To find out which thickness of a film with (110) faces brought the work function of HfRu (CsCl type) to 4.312 eV (within 0.007 eV), I did a series of calculations in GPAW with PBE. Before these runs, the structures had already been relaxed with PBEsol. Only the settings 6.8, 9.1, 11.4 and 13.6 Å were available for runs, so I could not check anything in between.

Starting at 13.6 Å, I got 4.267 eV.

The result from the first run, made at an end setting, was too low. Because no setting existed past that end, the search could only continue in one direction, and 9.1 Å gave 4.361 eV.

Between 9.1 Å and 13.6 Å the result crossed the target, so I picked 11.4 Å in that range. The result was 4.315 eV.

With that run inside the tolerance, the search was complete after three runs.

The table below lists every run from above, in the order it was made.

```
thickness (Å)  work function (eV)
13.6                        4.267
9.1                         4.361
11.4                        4.315
```